### Pressure needed to reach a target density for Al10WMo (P312)

Sought here is the pressure that gives Al10WMo (P312) a density of 5.233 g/cm³ within 0.030 g/cm³. The values come from PBE in Quantum ESPRESSO 7.5. At settings other than 0, 4, 8 and 16 GPa, no runs can be done.

The search begins at 4 GPa, with a result of 5.073 g/cm³. Next is 8 GPa, chosen because pressure raises the density and the value so far is too low. It gives 5.213 g/cm³. The target of 5.233 g/cm³ is met within the tolerance, and the search is complete after two runs.